The goal is to find the biaxial strain in the (001) plane at which the mean nearest-neighbour distance for Hg2SO4 (P2/c) comes to 1.697 Å, within 0.001 Å. I ran rev-vdW-DF2 calculations in VASP at several settings. Runs are limited to -3, -2, -1 and 0 %, and no other settings are available.

I started at −3 % and got 1.692 Å. As the value is too low and stretching a crystal usually moves its atoms apart, the search shifts to −2 %. That run gave 1.694 Å. The value moved towards the target without reaching it, so −1 %, further along, is next. It comes out at 1.697 Å. Good enough, as it's inside the tolerance, and the search ends there.

For reference, this table lists every run from above in the order they were done.

| strain (%) | mean nearest-neighbour distance (Å) |
|---|---|
| −3 | 1.692 |
| −2 | 1.694 |
| −1 | 1.697 |